## Target mean nearest-neighbour distance for Mg4I5Br3 (single layer): scan of biaxial strain in its plane

The mean nearest-neighbour distance of Mg4I5Br3 (single layer) is to reach 2.8179 Å within 0.0030 Å. The biaxial strain in its plane needed is found by calculations with PBE in VASP. Runs are possible only at 0, +1.5, +3 and +4.5 %.

At 0 % the value is 2.8081 Å. +3 % comes next, because the value is too low and stretching a crystal usually moves its atoms apart. It yields 2.8409 Å.

By a straight line through the last two runs, the target lies at about +0.9 %. Run at +1.5 %, the nearest available: 2.8247 Å. No setting meets the target of 2.8179 Å. The neighbouring settings 0 % and +1.5 % bracket it, but neither is within tolerance. Closest is +1.5 % with 2.8247 Å. A linear interpolation reaches the target at about +0.9 %.